At which strain along [001] under uniaxial stress does the uniaxial stress of HfTiPb2O6 (P4mm) hit -0.5 GPa, within 0.1 GPa? We find out by running PBEsol calculations in VASP. For this study, runs are limited to -1, -0.5, +0.5 and +1 %, with nothing in between.

Our first run is at -1 %. It comes out at -1.2 GPa. So far the result is too low. We know that more stretching needs more tensile stress, so that points to -0.5 % as the next setting. It gives -0.5 GPa. That is inside the tolerance, so the search stops here after two runs.